The aim was to find the biaxial strain in the (001) plane that brings the volume per atom of HfReTe2S2 (Imm2) to 24.85 Å³, within 0.05 Å³. I calculated it with PET-MAD-S 1.6 in UPET. The answer has to come from runs at -2, -1, 0, +1 and +2 %, as I cannot run at any other setting.

A first calculation at 0 % gives 24.59 Å³.

So far the value is too low. Since stretching a crystal usually gives it more volume, I moved to +1 %, which gives 24.82 Å³. The result meets the target of 24.85 Å³ within the tolerance, so the search ends after two runs.